Among 10 films with (100) faces, which one reaches a work function of 4.16 eV within 0.03 eV? The work function is calculated for a single candidate at a time, using PBEsol in GPAW. From earlier calculations, the mean nearest-neighbour distance of each candidate is already known, and the table below lists these values.

\begin{tabular}{lrrr}
\hline
candidate & crystal structure & film & mean nearest-neighbour distance (Å) \\
\hline
WAs2(100) & C2/m & 15.8 Å & 2.55 \\
MoP2(100) & C2/m & 14.7 Å & 2.39 \\
Lu2Pd2Pb(100) & P4/mbm & 7.7 Å & 2.81 \\
SrGa4(100) & I4/mmm & 8.8 Å & 2.76 \\
Al4CuRu(100) & I422 & 5.9 Å & 2.49 \\
SrPd2P2(100) & I4/mmm & 8.4 Å & 2.48 \\
TiCoSiGe(100) & Pmn2\_1 & 3.8 Å & 2.35 \\
Ni2Cu5(100) & C2/m & 8.2 Å & 2.44 \\
LaAl3Au(100) & I4mm & 4.4 Å & 2.70 \\
Fe2TeSe(100) & Pmmn & 3.9 Å & 2.39 \\
\hline
\end{tabular}

Earlier results for films with (100) faces show that those with a larger mean nearest-neighbour distance mostly have a smaller work function, and we use this to guide the choice.

The first candidate is Lu2Pd2Pb(100), and its work function comes out as 3.62 eV. The result is below the target, so we pick a crystal with a smaller mean nearest-neighbour distance. WAs2(100), at 2.55 Å, gives 4.64 eV. A straight line through the last two results puts the target at a mean nearest-neighbour distance of about 2.67 Å. Of the candidates left, LaAl3Au(100) comes nearest (2.70 Å), and it gives 4.16 eV. With this result inside the tolerance, the search has found its crystal after three runs.